Calculations with LDA in Quantum ESPRESSO were run for Ti2Se3S (single layer) to find the strain along the line at right angles to a shortest lattice vector under uniaxial stress giving a mean nearest-neighbour distance of 2.434 Å, within 0.001 Å. The available settings were -1.5, -0.75, 0, +0.75 and +1.5 %, and no runs were made at other values.

Starting at 0 %, the calculation returned 2.440 Å. So far the value had been too high. It is established that stretching a crystal usually moves its atoms apart, so -0.75 % was chosen for the next run, and it gave 2.437 Å. A linear estimate from the last two runs put the target at about -1.50 %, so we ran at -1.5 %, the closest setting available. It gave 2.434 Å. The value fell within the tolerance around the target of 2.434 Å, which ended the search.